For AlGa2SbAs2 (Cm), which biaxial strain in the (001) plane gives a volume per atom of 25.4 Å³, within 0.1 Å³? I find out by running r2SCAN calculations in VASP 6.6.1. You can choose among -2, -1, 0, +1 and +2 %, since these are the settings at which runs can be done.

At +1 %, the first result is 25.1 Å³.

The current result is too low. I use the fact that stretching a crystal usually gives it more volume to choose the side, and run +2 %. The result is 25.4 Å³. This meets the target of 25.4 Å³ within the tolerance, and the search stops.